# Searching over the share of Te replaced by S for a target maximum zone-centre vibration frequency in SrTe (rock salt)

In this example we ask at which share of Te replaced by S the maximum zone-centre vibration frequency of SrTe (rock salt) reaches 135.66 cm⁻¹, within 4.00 cm⁻¹. We answer the question with calculations using PBEsol in VASP. In the present case, a calculation can be run at 0, 25, 50, 75 and 100 % only.

Our starting point is 25 %, which gives 148.16 cm⁻¹. So far the result is too high. To find out which direction lowers it, we try 50 % and obtain 170.67 cm⁻¹.

A straight line through the last two results reaches the target at about 11 %. The nearest available setting is 0 %, which gives 128.08 cm⁻¹. No available setting gives a result within the tolerance. The neighbouring settings 0 % and 25 % give results on either side of the target of 135.66 cm⁻¹, yet both miss it. Of these, 0 % comes closest, with 128.08 cm⁻¹. Interpolating linearly between them, we would expect the target at about 9 %.

The table below lists all the runs described above, in the order in which they were carried out.

| share replaced (%) | max. vibration at Γ (cm⁻¹) |
|---|---|
| 25 | 148.16 |
| 50 | 170.67 |
| 0 | 128.08 |